The aim is to find, among 13 crystals of three elements, one with a minimum direct gap of 2.5 eV to within 0.1 eV. Candidates are calculated one after another using PBE in VASP.

For all candidates, the mean atomic mass is known already, as listed here.

```
candidate,mean atomic mass (u)
ZrC2O6 (C222),23.5
MgAl2O4 (R3m),20.3
Mg2SnS4 (Pnma),42.2
HgPbS2 (P-4m2),118.0
CdSn3O4 (Cm),66.6
Al2GaN3 (I-4m2),27.6
YbNbO4 (Cmmm),55.0
Ba2MgCl6 (P-3m1),56.9
CsTlBr3 (Fm-3m),115.4
Mg3ZnO4 (P4/mmm),25.3
La2CrO6 (I-42m),47.3
Si3Ge3N8 (C2),29.6
ZnSO4 (I-4),26.9
```

Previous results show a trend within crystals of three elements: a higher mean atomic mass mostly goes with a smaller minimum direct gap. The search uses this to choose. First in line is Al2GaN3. Its calculated minimum direct gap is 3.0 eV. A higher mean atomic mass is needed after this high result, and La2CrO6, at 47.3 u, is calculated next, giving 2.5 eV. That crystal meets the target of 2.5 eV, and the search stops here.